Finding the share of Ge replaced by Sn that gives SiGeP2 (single layer) a set mean nearest-neighbour distance

Task: find the share of Ge replaced by Sn at which the mean nearest-neighbour distance of SiGeP2 (single layer) reaches 2.31 Å within 0.01 Å, using PET-MAD-S 1.6+D3(BJ) calculations in UPET. Only the settings 0, 33.3, 66.7, 83.3 and 100 % are available for runs.

The run at 83.3 % comes out at 2.34 Å.

This is too high. To find the direction, a second run at 66.7 % gives 2.33 Å.

A linear estimate puts the target at about 33 %, so 33.3 % is next and gives 2.31 Å.

The target of 2.31 Å is met within the tolerance, and the search stops here.